Which of 11 crystals of space group Cm has a bulk modulus of 54 GPa, within 4 GPa? We calculate the bulk modulus of one candidate at a time with SevenNet-0 in SevenNet 0.13.0. From earlier calculations, the volume per atom of each candidate is known. The values are as follows.

```
candidate,volume per atom (Å³)
TaV2MoO8,13.374
Mg4CdO5,13.121
Ag2HgSiTeSe2O,25.764
GdYIn2O6,14.772
GaIn4Sb2As3,30.955
Ge11C,21.148
CoNi2RuSi8,13.685
AlIn5As3N3,20.750
ZrHfGe2O8,13.319
Sc2AlGaSiO8,10.701
Sc3NiBC3,11.600
```

Earlier data on crystals of space group Cm suggest that the volume per atom and the bulk modulus move apart: a larger volume per atom mostly comes with a lower bulk modulus. The choice of candidates follows this.

The search starts with Sc2AlGaSiO8. Its bulk modulus is 151 GPa.

Since the value lies above the target, we choose Ag2HgSiTeSe2O for its larger volume per atom, 25.764 Å³. Its result is 27 GPa.

A linear estimate places the target at a volume per atom of about 22.484 Å³. The candidate nearest to that is Ge11C, at 21.148 Å³, and it gives 52 GPa.

This crystal fits the target, and the search finishes after three runs.